Among 10 crystals that contain silver, I want the one whose formation energy comes to -1.62 eV/atom within 0.07 eV/atom. The formation energy is calculated with PBEsol+D3 in SIESTA 5.4.2, candidate by candidate.

The candidates with their known mean atomic mass:

| candidate | structure | mean atomic mass (u) |
|---|---|---|
| Al2AgAuS4 | I-4 | 61 |
| Cs2AgSbCl6 | Fm-3m | 71 |
| Na4Ag4Te2SeS | I4mm | 74 |
| NaAgCO3 | P6_3/mmc | 32 |
| AlGaAg2O4 | P-6m2 | 47 |
| AgAuS | Cmcm | 112 |
| GaAg2BTe2Se2 | C2 | 89 |
| GaAg2BTe3Se | P1 | 95 |
| AlGaAg2O4 | P-3m1 | 47 |
| GaAgTeSe | I2_12_12_1 | 96 |

My choice follows earlier results for crystals that contain silver, in which a higher mean atomic mass mostly came with a higher formation energy. Run 1 is GaAg2BTe2Se2, giving -0.10 eV/atom. Too high. I switch to a lower mean atomic mass, choosing AlGaAg2O4 (P-6m2) at 47 u: -1.81 eV/atom. Too low. I switch to a higher mean atomic mass, choosing Cs2AgSbCl6 at 71 u: -1.70 eV/atom. That is below the target. I move to a higher mean atomic mass and take Na4Ag4Te2SeS (74 u), which gives -0.58 eV/atom. Stopping the search. The rule I followed, together with the results so far, points to a mean atomic mass between 71 u and 74 u for the crystal I am after. I have no untried candidate in that window. Of everything I computed, Cs2AgSbCl6 came closest, at -1.70 eV/atom.